### A search through crystals that contain lithium for a specific formation energy

The question is which of 12 crystals that contain lithium has a formation energy of −2.08 eV/atom, within 0.09 eV/atom. The formation energy is calculated with PBEsol in VASP 6.6.1, one candidate at a time. For each candidate, the mean nearest-neighbour distance is known from earlier work. The table lists them.

\begin{tabular}{lrr}
\hline
candidate & structure & mean nearest-neighbour distance (Å) \\
\hline
Li6Sb2SeS5 & P1 & 2.4706 \\
LiGaSe2 & P-3m1 & 2.6298 \\
Ca3LiRuO6 & R-3c & 2.0682 \\
LiIn5Te8 & C2 & 2.7706 \\
Li2AlGaO4 & Pc & 1.8411 \\
Li2NbSbO6 & P4/mmm & 2.1130 \\
LiMg4As3 & P-6m2 & 2.6494 \\
Li2Ta2PbO7 & I4/mmm & 2.0378 \\
Li2PbBiSb & P4mm & 2.9075 \\
Cs4LiNiBr8 & P4/mmm & 2.7633 \\
K2Li8NbVO10 & P1 & 1.9548 \\
LiNb & CsCl type & 2.6782 \\
\hline
\end{tabular}

For crystals that contain lithium, previous results suggest that the mean nearest-neighbour distance and the formation energy tend to rise together. So a candidate with a larger mean nearest-neighbour distance is likely to have a higher formation energy as well.

For LiNb, the first one tried, the formation energy is 0.69 eV/atom.

Too high. A smaller mean nearest-neighbour distance should help, so Li2AlGaO4 is next, with a mean nearest-neighbour distance of 1.8411 Å, and it gives −2.45 eV/atom.

Fitting a straight line to the last two results gives a mean nearest-neighbour distance of about 1.9397 Å. The remaining candidate closest to that is K2Li8NbVO10 (1.9548 Å), and it comes out at −2.24 eV/atom.

A straight line through the last two results puts the target at a mean nearest-neighbour distance of about 2.0414 Å. Of the remaining candidates, Li2Ta2PbO7 comes nearest (2.0378 Å), and it gives −2.52 eV/atom.

So Li2Ta2PbO7 didn't follow the trend. Its result is further off, and the mean nearest-neighbour distance is evidently not all that counts. To bring the value up, the next candidate needs a larger mean nearest-neighbour distance. That is Li2NbSbO6, with 2.1130 Å, which gives −2.03 eV/atom.

So this crystal is the one, found after five runs.